**A wanted electron affinity among sheets that contain sulfur**

Which of 16 sheets that contain sulfur has an electron affinity of 4.665 eV, within 0.070 eV? Candidates are calculated one by one with HSEsol in VASP 6.6.1. These calculations used structures already relaxed with PBEsol.

Known from earlier calculations, the band gap values of the candidates are as follows.

| candidate | band gap (eV) |
|---|---|
| Cu2MoS4 | 2.2 |
| Zr2TiSnS8 | 1.4 |
| InS | 2.9 |
| WS2 | 2.5 |
| Bi4Sb2Te4S5 | 1.0 |
| ZrHf4SnS12 | 1.5 |
| Hf2TiSnS8 | 1.4 |
| PtSnS4 | 2.1 |
| Hf3TeSe2S3 | 1.2 |
| Sb4Se5S | 1.5 |
| Zr2Hf2TeSe3S4 | 0.6 |
| Hf2TeSeS2 | 1.1 |
| PtSnTeSeS2 | 0.8 |
| ZrHfSe2S2 | 1.1 |
| W2MoS6 | 2.4 |
| GeSn3TeSe4S3 | 0.9 |

The choice rests on earlier results for sheets that contain sulfur. There, the electron affinity is mostly smaller where the band gap is larger.

Hf2TeSeS2 comes first, with an electron affinity of 4.870 eV.

To bring the value down, the next candidate has a larger band gap: Zr2TiSnS8 (1.4 eV). It returns 5.482 eV.

The rule of thumb fails for Zr2TiSnS8, whose result drifted from the target. More than band gap is at work. To bring the value down, the next candidate has a larger band gap: W2MoS6 (2.4 eV). It returns 3.806 eV.

Linear estimate from the last two results: a band gap near 1.9 eV. Of the remaining candidates, PtSnS4, at 2.1 eV, comes nearest. Result: 4.618 eV.

With this result, the crystal sought is identified.